We look for the share of Te replaced by S that brings the lattice parameter b of Zn2TeSe (P2) to 3.842 Å, allowing a tolerance of 0.010 Å. The calculations use PBEsol in the unnamed plane-wave code. Since calculations could be done at 0, 33.3, 66.7 and 100 % only, the question must be answered among these values.

We begin at 66.7 % and obtain 3.894 Å.

This is too high, and a single run does not tell us which way to move, so a second run is made at 100 %. It gives 3.841 Å.

We have thus reached 3.842 Å within the tolerance, and the search finishes here.